### SiO2 (P3_121): density against pressure

Question: at which pressure does the density of SiO2 (P3_121) reach 2.48 g/cm³, within 0.02 g/cm³? We answer this with PBE calculations in Quantum ESPRESSO 7.5. Runs are only possible at 0, 3, 6 and 9 GPa.

Run 1 is at 6 GPa and gives 2.84 g/cm³. The last result is too high. The relevant physics is that pressure raises the density. 3 GPa lies on the side this suggests. Its result is 2.69 g/cm³. A straight line through the last two runs reaches the target at about −1.2 GPa. The nearest available setting is 0 GPa, which gives 2.49 g/cm³. That is within the tolerance of the target. The search ends here.